Searching among crystals of space group Amm2 for a chosen Debye temperature

We look for a crystal with a Debye temperature of 700.2 K, within 20.0 K, among 15 crystals of space group Amm2. Each candidate is calculated separately with PET-MAD-S 1.6, using UPET 0.3.1.

The table below gives the mean nearest-neighbour distance of each candidate, taken from earlier calculations.

| candidate | mean nearest-neighbour distance (Å) |
|---|---|
| Y2Re4SiGeC2 | 2.200 |
| TaAlRu | 2.613 |
| Al4As3P | 2.421 |
| In4As3P | 2.602 |
| NbV2CN2 | 2.043 |
| AlGaW2B2 | 2.166 |
| Al4SbAs3 | 2.491 |
| Ta2Nb3C2N3 | 2.233 |
| Hf3Ti2NbN6 | 2.162 |
| In2Ag7Au2Sn | 2.911 |
| GaIn3Sb3N | 2.410 |
| NbAlRu | 2.632 |
| La3GaIn2Pt3 | 2.876 |
| GaIn3Sb3As | 2.654 |
| Ga4As3P | 2.412 |

Earlier results for crystals of space group Amm2 show that those with a larger mean nearest-neighbour distance mostly have a lower Debye temperature. This trend guides the choice of the next candidate. We begin with AlGaW2B2, for which the calculation gives 533.3 K. The result lies below the target, so the next choice is NbV2CN2, with a smaller mean nearest-neighbour distance of 2.043 Å. This gives 706.6 K. After two runs, the target is reached: NbV2CN2 gives 706.6 K, close enough to 700.2 K.